Task: find the strain along [010] under uniaxial stress at which the volume per atom of NiPtGe2 (Pmc2_1) reaches 15.177 Å³, within 0.010 Å³. Each run calculates the volume per atom with PET-OMat-S in UPET 0.3.1. The available settings are -2.4, -1.2, 0, +1.2 and +2.4 %. Runs at other settings are not possible.

Run 1 at 0 %: 15.233 Å³. It is known that stretching a crystal usually gives it more volume. As the value so far is too high, -2.4 % is chosen next and yields 15.125 Å³. The last two runs give a linear estimate of about -1.2 %, so the next run is at -1.2 %, the nearest available setting. It gives 15.179 Å³. The result lies within the tolerance of the target, and the search stops after three runs.